Screening of crystals of space group P1 for a wanted formation energy

Which of 10 crystals of space group P1 has a formation energy of −0.2121 eV/atom, within 0.0400 eV/atom, is determined with PBEsol in the unnamed plane-wave code, the formation energy being calculated for one candidate at a time.

The table below lists the mean nearest-neighbour distance of the candidates as known from earlier calculations.

<table>
<tr><th>candidate</th><th>mean nearest-neighbour distance (Å)</th></tr>
<tr><td>InCuSeS</td><td>2.3545</td></tr>
<tr><td>Zn2HgTe3</td><td>2.6573</td></tr>
<tr><td>Li2H6SeSO10</td><td>1.3262</td></tr>
<tr><td>Ga3In2AsN4</td><td>2.0485</td></tr>
<tr><td>TaNb5O15</td><td>1.9198</td></tr>
<tr><td>CaCuAuSn2</td><td>2.7252</td></tr>
<tr><td>Zn2HgS3</td><td>2.3502</td></tr>
<tr><td>AlGaIn2AsP3</td><td>2.4208</td></tr>
<tr><td>Zn2HgSe3</td><td>2.4662</td></tr>
<tr><td>MgZn3In6Cd6</td><td>2.8648</td></tr>
</table>

For crystals of space group P1, a larger mean nearest-neighbour distance has mostly been found together with a higher formation energy. The next candidate is chosen on this basis.

A formation energy of −0.3098 eV/atom is obtained for the first candidate, AlGaIn2AsP3.

This is too low, so a crystal with a larger mean nearest-neighbour distance is taken next: Zn2HgTe3, with 2.6573 Å. It gives −0.2029 eV/atom.

This crystal matches the target of −0.2121 eV/atom, and the search is stopped.